The task is to find the pressure that brings the lattice parameter a of AuSbS2 (C2/m) to 6.9963 Å, within 0.0030 Å. Each run is a PBE calculation in VASP 6.6.1. Runs are available only at 0, 0.5, 1 and 1.5 GPa.

The first run, at 0 GPa, gives 7.0158 Å. So far the value is too high. We know that pressure usually shortens the lattice parameters. The search therefore moves to 0.5 GPa. The result is 6.9943 Å. This meets the target within the tolerance. The search took two runs. Interpolation gives about 0.453 GPa as the setting for exactly 6.9963 Å.